Our task is to find the pressure that brings the density of In4I2BrCl (Cm) to 5.477 g/cm³, within 0.020 g/cm³. Each trial is a calculation with PBEsol, run in VASP. The available settings are limited to 0, 0.5, 1 and 1.5 GPa. Other settings cannot be computed.

We start at 0 GPa. The result is 5.362 g/cm³. Here the result is too low. Since pressure raises the density, we can tell where to look rather than guess. The next run uses 1 GPa, and it yields 5.592 g/cm³.

Drawing a straight line through the last two results, we expect the target near 0.50 GPa. We run at 0.5 GPa, the closest setting available, and obtain 5.483 g/cm³. That value is near enough to the target, so we stop after three runs.